The lattice parameter a of SrBi2O6 (P-31m) is to be brought to 5.5942 Å, within 0.0040 Å, by a suitable choice of pressure. The calculations use MACE-MPA-0 in MACE 0.3.16. For this question the available settings are 0, 3, 6, 9 and 12 GPa. No other values can be computed.

A first run is made at 9 GPa. It gives 5.5568 Å. It is known that pressure usually shortens the lattice parameters. As the value obtained so far is too low, the search moves to 6 GPa, and the result there is 5.5713 Å.

Following a straight line through the last two runs, the target lies near 1.3 GPa. The next run uses 0 GPa, the nearest setting, and gives 5.6234 Å. A linear estimate from the last two results places the target near 3.4 GPa, so the next run is at 3 GPa, the closest setting. It gives 5.5921 Å. This is close enough to the target to fall within the tolerance, and the search finishes with four runs.